At what share of Se replaced by S does the effective hole mass of MgZnCd4Se6 (Pm) reach 0.220 mₑ, to within 0.006 mₑ? We answer this with calculations using LDA in VASP. In this exercise the calculations can be carried out only at the settings 0, 16.7, 50, 83.3 and 100 %, so the answer must be chosen from among these values.

At 0 %, the starting point, the result is 0.206 mₑ. The first run sat at the very edge of the available settings, and its value came out too low. That leaves only one direction in which to move, so the next run uses 16.7 %. The result is 0.221 mₑ. That is close enough to 0.220 mₑ to meet the tolerance, and the search is therefore finished. An interpolation between the runs places the exact value of 0.220 mₑ at about 15.6 %.